Looking through films with (100) faces that contain oxygen for a crystal of the right minimum direct gap

Out of 11 films with (100) faces that contain oxygen, which one has a minimum direct gap of 3.85 eV, to within 0.20 eV? I calculated the candidates one by one with HSE06 in the unnamed code.

For each candidate we already have the mean nearest-neighbour distance from earlier calculations:

| candidate | crystal structure | film | mean nearest-neighbour distance (Å) |
|---|---|---|---|
| ScHfTaO6(100) | P4_2nm | 4.8 Å | 1.9095 |
| SiO2(100) | rutile | 8.4 Å | 1.7233 |
| Ca2SnO4(100) | Pbam | 8.6 Å | 2.1179 |
| Sr2TiO4(100) | I4/mmm | 9.7 Å | 2.0849 |
| Sr2ZnCu2S2O2(100) | I4/mmm | 7.9 Å | 2.2382 |
| Bi2SO2(100) | Pnnm | 3.8 Å | 2.2301 |
| Ca2PtO4(100) | Pbam | 14.3 Å | 2.0892 |
| Zn2GaNO2(100) | Cmc2_1 | 4.8 Å | 1.9003 |
| Pb3O4(100) | Pbam | 6.8 Å | 2.1933 |
| TeO2(100) | P2_12_12_1 | 10.7 Å | 1.8598 |
| LaZnPO(100) | P4/nmm | 12.0 Å | 2.3550 |

Among films with (100) faces that contain oxygen, the earlier results show a trend: a larger mean nearest-neighbour distance mostly comes with a smaller minimum direct gap. This tells us where to look.

Starting with Sr2ZnCu2S2O2(100), the calculated minimum direct gap is 1.89 eV.

The value is below the target. A crystal with a smaller mean nearest-neighbour distance is needed, so I took Sr2TiO4(100) (mean nearest-neighbour distance of 2.0849 Å), and it gives 3.72 eV.

With this result the crystal counts as a match for 3.85 eV, and no further candidates need to be checked.